Selecting a crystal from crystals of two elements by its elastic constant C44

An elastic constant C44 of 75.0 GPa, within 4.0 GPa, is the target. The 10 candidates are crystals of two elements, and each is calculated individually with SevenNet-0 in SevenNet. The table below lists the volume per atom for each candidate. The values come from earlier calculations.

```
candidate          volume per atom (Å³)
GeO2 (rutile)                      9.75
ZrN (rock salt)                   12.29
NbW2 (I4/mmm)                     16.81
ZnTe (wurtzite)                   29.59
SnO2 (rutile)                     12.60
TaN (I4_1md)                      10.97
SiO2 (rutile)                      8.03
IrO2 (rutile)                     11.00
NbMo2 (CdI2 type)                 16.66
V2C (Fd-3m)                       10.92
```

Earlier results for crystals of two elements point to a relation between volume per atom and elastic constant C44. A larger volume per atom mostly comes with a lower elastic constant C44. The search is guided by this relation.

The first candidate is NbMo2. Its elastic constant C44 comes out as 38.7 GPa. Since the result is too low, SnO2 is chosen next for its smaller volume per atom of 12.60 Å³. It yields 74.3 GPa. This crystal is therefore the one that was sought.